Which of 12 crystals of space group Amm2 has a volume per atom of 14.504 Å³, within 0.500 Å³? Volume per atom is calculated for one candidate at a time with PBEsol in VASP.

The following table lists the known mean atomic mass of each candidate.

<table>
<tr><th>candidate</th><th>mean atomic mass (u)</th></tr>
<tr><td>TaNb2W3</td><td>153.05</td></tr>
<tr><td>ZrTi7Si8</td><td>40.69</td></tr>
<tr><td>Cu2AgSn</td><td>88.42</td></tr>
<tr><td>Fe4NiCu2Pt</td><td>75.53</td></tr>
<tr><td>Al3GaSb3P</td><td>68.37</td></tr>
<tr><td>CaGeSnPb5O2</td><td>129.94</td></tr>
<tr><td>AlGaIn2AsN3</td><td>55.41</td></tr>
<tr><td>PtPN3</td><td>53.61</td></tr>
<tr><td>Zr2In3Au3</td><td>139.73</td></tr>
<tr><td>RuPbSeO3</td><td>72.54</td></tr>
<tr><td>InAgSe2</td><td>95.16</td></tr>
<tr><td>TiNbAl3Co</td><td>46.78</td></tr>
</table>

Trend used for selection, valid for crystals of space group Amm2: a higher mean atomic mass usually goes with a larger volume per atom, according to earlier results. PtPN3 is calculated first. Result: 15.291 Å³. Since the value is above the target, TiNbAl3Co is chosen for its lower mean atomic mass (46.78 u). Result: 14.615 Å³. This crystal is the one that was looked for.